The search covers 11 crystals of four elements, with an effective electron mass of 1.36 mₑ, within 0.03 mₑ, as the aim. One candidate at a time is calculated with r2SCAN in VASP. For each candidate the minimum direct gap is known from earlier calculations and appears in the following table.

```
candidate,structure,minimum direct gap (eV)
CsLaSb2O7,P4/mmm,0.8
CaMg2PN,P4/mmm,0.6
HfTi2SnO8,P2,3.5
InCdAsS,R3m,0.5
Zr2SbAs3S12,Pm,1.4
YGaInN3,Imm2,1.2
Si2GeSnO8,Cmmm,3.4
La2Sc2N3F3,Pm,2.4
YSc2InN4,C2/m,1.6
Y6ScBN8,P2/m,0.7
HgSnH2O4,Pmc2_1,0.7
```

In crystals of four elements, as earlier results show, the effective electron mass mostly rises with the minimum direct gap, being larger where the minimum direct gap is larger, and the choice follows this.

The calculation for Zr2SbAs3S12, taken first, yields 0.86 mₑ. The result is too low, which points to a larger minimum direct gap. The next candidate is therefore La2Sc2N3F3, with a minimum direct gap of 2.4 eV, and it gives 0.95 mₑ. This result is too low, so a crystal with a larger minimum direct gap is taken next: HfTi2SnO8, with a minimum direct gap of 3.5 eV. It gives 1.36 mₑ. The target of 1.36 mₑ is met by HfTi2SnO8, with 1.36 mₑ.